### Which of the crystals that contain gallium has the wanted band gap

The task is to find which of 9 crystals that contain gallium has a band gap of 2.53 eV, within 0.06 eV. The band gap is calculated for one candidate at a time with r2SCAN+D3(BJ) in GPAW. Before these calculations, the structures had been relaxed with PBEsol.

We already have the mean atomic mass for all candidates, as listed here.

| candidate | mean atomic mass (u) |
|---|---|
| GaAlAs2 (Pmn2_1) | 61.64 |
| Ga2InP3 (P3m1) | 57.86 |
| K2GaAgCl6 (Fm-3m) | 46.85 |
| GaIn3Bi4 (I-42m) | 156.26 |
| GaBSbP (P3m1) | 58.32 |
| Ga2SbAs (R3m) | 84.03 |
| GaN (wurtzite) | 41.87 |
| AlGaAu (half-Heusler) | 97.89 |
| AlGa2In2As5 (C2) | 77.07 |

Among crystals that contain gallium, a higher mean atomic mass has mostly gone with a smaller band gap in earlier results, and the search uses this to choose the next candidate. For the first candidate, Ga2InP3, the calculation gives 1.49 eV. Too low, so we choose a lower mean atomic mass. The next candidate is GaN (41.87 u), which gives 2.52 eV. That settles it after two runs: this crystal is the one we were looking for.